### Search over biaxial strain in the (0001) plane for a chosen volume per atom of Ni3Pb2S2 (R-3m)

For Ni3Pb2S2 (R-3m), the biaxial strain in the (0001) plane giving a volume per atom of 18.431 Å³, to within 0.040 Å³, was sought through a series of calculations with PET-OMat-S in UPET. The runs were restricted to the following settings: -2, -1, 0, +1 and +2 %.

The first run, at +2 %, gave 18.662 Å³. The result up to this point was too high. Because stretching a crystal usually gives it more volume, the setting was changed to +1 %. This gave 18.438 Å³. The result lay within the tolerance around the target of 18.431 Å³, so no further run was made.